In this exercise we search among 12 crystals that contain lead for one whose formation energy is -0.4875 eV/atom within 0.0900 eV/atom. Each candidate is calculated in turn with r2SCAN in GPAW 26.7.0.

Before any calculation, the mean atomic mass of all candidates is known. It is listed below.

```
candidate           mean atomic mass (u)
Ba2HfPbO6 (P4/mmm)                    76
SnPb4S5 (Immm)                       111
ZnPbSeS (P6_3mc)                      96
CdPbTe2 (R3m)                        144
Ba3PbO (Pm-3m)                       127
ScTaPb2O6 (Fm-3m)                     74
Pb6Te5Se (P-3m1)                     163
BaCu2PbTe4 (Imma)                    123
GaPt6Pb (P4/mmm)                     181
Pb2SO5 (C2/m)                         66
Ba4SnPbO8 (Cmmm)                      72
Au12Pb3Sb (Fmm2)                     194
```

For crystals that contain lead, earlier results indicate that mean atomic mass and formation energy mostly rise together: those with a higher mean atomic mass tend to have a higher formation energy. We let this steer the search.

We start with Ba4SnPbO8, for which the calculation gives -2.3992 eV/atom. The value lies below the target, so the next candidate should have a higher mean atomic mass. We take Pb6Te5Se, with 163 u, and obtain -0.5247 eV/atom. We have therefore found the crystal we were looking for, after two runs in total.